The question here is which strain along [1-100] under uniaxial stress brings the volume per atom of AlBAs2 (R3m) to 18.656 Å³, with a tolerance of 0.020 Å³. The runs were done with PET-MAD-S 1.6 in UPET 0.3.1. We can run the calculations at 0, +1.2, +2.4 and +3.6 %, and at no other settings.

The search begins with a run at 0 %, which gives 18.240 Å³. So far the result is too low, and stretching a crystal usually gives it more volume. That points to +1.2 % as the next setting. It gives 18.381 Å³. A straight line through the last two runs reaches the target at about +3.5 %. The nearest available setting is +3.6 %, which gives 18.664 Å³. This meets the target of 18.656 Å³ within the tolerance, so no further runs are needed. In total the search took three runs.